Search over shear strain between [010] and [100] for a target band gap of AlGa3SbAs3 (Cm)

The aim is a band gap of 1.072 eV for AlGa3SbAs3 (Cm), within 0.004 eV, and the shear strain between [010] and [100] needed for it is determined by calculation (HSE06@PBE, GPAW). The crystal structures had been relaxed with PBEsol before these calculations were made. The runs are limited to 0, +1.8, +3.6 and +5.4 %, and no other settings can be calculated.

A first run was made at +3.6 %, giving 1.027 eV. The result is too low. Since one run does not show which way to go, a second run was made at 0 %, giving 1.071 eV. The value is accepted, since it falls within the tolerance of the target. The search ends after two runs.